Among 11 crystals of three elements, the aim is a minimum direct gap of 6.224 eV within 0.100 eV. Candidates are calculated one after another with r2SCAN in VASP. With PBE, the crystal structures had been relaxed prior to the calculations reported here. Already available for all candidates is the mean atomic mass, listed here.

| candidate | mean atomic mass (u) |
|---|---|
| Cs4BaBr6 (R-3c) | 104 |
| MgZnO2 (P4/mmm) | 30 |
| ScInO3 (R-3c) | 42 |
| Mg3ZnSe4 (Cm) | 57 |
| Hf5SiN8 (R-3m) | 74 |
| AlSbO4 (P6_3mc) | 35 |
| MgBe3O4 (Cm) | 14 |
| NaLiO (half-Heusler) | 15 |
| GeTeO4 (Cmmm) | 44 |
| ZrSn3O8 (P-4m2) | 48 |
| Al2GaN3 (Immm) | 28 |

Guiding the choice is a trend seen in earlier results for crystals of three elements: a higher mean atomic mass mostly goes with a smaller minimum direct gap.

For ZrSn3O8, the first candidate, the result is 2.708 eV. Too low. Moving to a lower mean atomic mass, the next choice is MgBe3O4 (14 u), which yields 6.255 eV. With this crystal found, the search is complete after two runs.